## A crystal with a chosen density among crystals with the rock-salt structure

Which of these 13 crystals with the rock-salt structure comes to a density of 8.3 g/cm³, within 0.2 g/cm³? Each is calculated in turn with PBE using VASP 6.6.1. The mean atomic mass of each candidate is already known and listed below.

\begin{tabular}{lr}
\hline
candidate & mean atomic mass (u) \\
\hline
LuSc & 109.96 \\
BaH & 69.17 \\
BaCr & 94.66 \\
YHg & 144.75 \\
CsAs & 103.92 \\
AlP & 28.98 \\
RbH & 43.24 \\
InAs & 94.87 \\
BiC & 110.50 \\
MoGe & 84.29 \\
NbC & 52.46 \\
CO & 14.00 \\
FeSi & 41.97 \\
\hline
\end{tabular}

Previous work on crystals with the rock-salt structure shows that their mean atomic masses and densities mostly increase together, which guides the selection. We begin with CsAs. Its density comes out as 3.5 g/cm³. Since the value falls short of the target, YHg follows, with a higher mean atomic mass of 144.75 u. It yields 8.3 g/cm³. That settles the search: this crystal is the one wanted.